This section searches for the biaxial strain in the (0001) plane at which Al2InN3 (P3m1) has a density of 4.73 g/cm³, within 0.02 g/cm³. The runs use PET-MAD-S 1.6 in UPET. The data set covers -3, -1.5, 0, +1.5 and +3 % and no intermediate settings.

A first calculation at 0 % yields 4.83 g/cm³. The value so far is too high. Since stretching a crystal usually lowers its density, the next run uses +1.5 %, which gives 4.72 g/cm³. Since this lies within the tolerance of the target, no further runs are needed.